Task: find the pressure that gives SiGeO4 (Fmmm) a mean nearest-neighbour distance of 1.6154 Å, within 0.0020 Å. The answer comes from r2SCAN calculations done in VASP. A run can be set up at 0, 4, 8, 12 and 16 GPa, but not at any other setting.

The first run, at 0 GPa, gives 1.6421 Å. So far the result is too high. It is known that pressure usually brings the atoms closer together. This points to 4 GPa as the next setting, which gives 1.6275 Å. By a linear estimate from the last two runs, the target lies at about 7.3 GPa. The next run uses the nearest setting, 8 GPa, and gives 1.6145 Å. That meets the target within the tolerance, so the search finishes with three runs.